This search concerns KScHf2O6 (Amm2). We want the pressure at which its lattice parameter b is 5.598 Å, within 0.005 Å. All runs use PBE in VASP. Only the settings 0, 2.5, 5, 7.5 and 10 GPa can be used for the runs.

At 0 GPa, the first run gives 5.704 Å. The value so far is too high. Since pressure usually shortens the lattice parameters, we move to 2.5 GPa. It gives 5.674 Å. A straight line through the last two runs reaches the target at about 8.8 GPa. The nearest available setting is 10 GPa. It gives 5.599 Å. This is close enough to 5.598 Å. We stop after three runs.

The next table shows every run described above, in order.

| pressure (GPa) | b (Å) |
|---|---|
| 0 | 5.704 |
| 2.5 | 5.674 |
| 10 | 5.599 |